Among 8 crystals of space group Amm2 that contain sulfur, we look for one with a minimum direct gap of 1.112 eV within 0.040 eV. LDA calculations in SIESTA handle one candidate after the other.

The table below lists the mean atomic mass of each candidate, which is already known.

| candidate | mean atomic mass (u) |
|---|---|
| MgCd3Se2S2 | 72.9 |
| MgPb5Se2S4 | 112.2 |
| Na5LiS6 | 26.2 |
| Mg2Cd2TeSeS2 | 68.0 |
| Cd2Pb2TeSeS2 | 113.7 |
| MgZn3Se2S2 | 55.3 |
| LiYS2O8 | 24.0 |
| Zn2Cd2TeSeS2 | 78.3 |

This trend holds for crystals of space group Amm2 that contain sulfur in earlier results: as the mean atomic mass gets higher, the minimum direct gap mostly gets smaller. It guides which candidate comes next.

The search begins with Na5LiS6, which gives 1.498 eV.

That is too high, so the next candidate has a higher mean atomic mass: Mg2Cd2TeSeS2, at 68.0 u. It gives 1.116 eV.

This crystal meets the target, and the search ends.